**Choosing the pressure for a target volume per atom in WSi2 (I4/mmm)**

For WSi2 (I4/mmm), we search for the pressure that gives a volume per atom of 12.70 Å³, with a tolerance of 0.04 Å³. The calculations use r2SCAN in VASP 6.6.1. The settings we are able to run are 0, 5, 10 and 15 GPa, and no others.

At 0 GPa, our first calculation gives 13.43 Å³.

The result so far is too high. Since pressure lowers the volume per atom, the next run uses 10 GPa, which gives 12.91 Å³.

Drawing a straight line through the last two results, the target lies near 14.0 GPa. The nearest available setting, 15 GPa, gives 12.69 Å³.

The result lies within the tolerance, which completes the search.